### Control of band gap in BiIO (P4/nmm) by biaxial strain in the (001) plane

The aim is to find the biaxial strain in the (001) plane that brings the band gap of BiIO (P4/nmm) to 1.38 eV with a tolerance of 0.01 eV. Calculations are carried out at the LDA level in PySCF. Structural relaxation was carried out beforehand at the PBE+D3(BJ) level. Runs are available exclusively at -0.8, 0, +0.8 and +1.6 %, and no intermediate settings were examined.

The first calculation, at 0 %, gives 1.36 eV. As the result lies below the target and the direction of change is not yet known, a second calculation is carried out at +1.6 %. It gives 1.22 eV. Since the last step led away from the target, the search moves to the other side, at -0.8 %, where the value is 1.41 eV. The target of 1.38 eV is bracketed by the neighbouring settings -0.8 % and 0 %, but both results lie outside the tolerance. The best available setting is 0 %, which gives 1.36 eV, and a straight-line interpolation puts the target at approximately -0.32 %.